### Searching single layers that contain chlorine for a wanted ionisation energy

The aim here is to find, among 12 single layers that contain chlorine, one with an ionisation energy of 6.09 eV to within 0.07 eV. Each candidate is calculated in turn using PBEsol in GPAW. The band gap of every candidate is already known from earlier calculations. The table below collects these values.

| candidate | band gap (eV) |
|---|---|
| PbClF | 3.3 |
| MgZnCl4 | 4.6 |
| NaNbCl6 | 2.3 |
| ZnCdCl4 | 4.1 |
| MnCl2 | 1.5 |
| HgGeCl6 | 2.5 |
| CdGeCl6 | 2.7 |
| Bi2PICl2 | 1.2 |
| ZnCl2 | 4.6 |
| ZnGeCl6 | 2.6 |
| CdGeBr4Cl2 | 1.8 |
| TiCdCl6 | 2.0 |

Earlier work on single layers that contain chlorine suggests a helpful rule for them: where the band gap is larger, the ionisation energy is mostly higher as well. This guides the choice. First up is TiCdCl6, which gives 7.76 eV. Too high, so a smaller band gap is called for. The next choice is Bi2PICl2, at 1.2 eV, and it yields 5.13 eV. A straight line through the last two results puts the target at a band gap of about 1.5 eV. Of the remaining candidates, MnCl2 (1.5 eV) comes closest, and it gives 6.09 eV. So this crystal is the one sought, found in three runs.